I searched for the pressure at which the mean nearest-neighbour distance of AlGa2AsP2 (P3m1) comes to 2.39 Å, with a tolerance of 0.01 Å, running GFN1-xTB in tblite 0.8.0. I can only run the calculations at 0, 2, 4 and 6 GPa, so the answer has to come from one of those settings.

First I tried 6 GPa. That gives 2.36 Å. The result so far is too low, and pressure usually brings the atoms closer together. That points to 2 GPa, and the run there gave 2.39 Å. That falls inside the tolerance, and the search took two runs in total.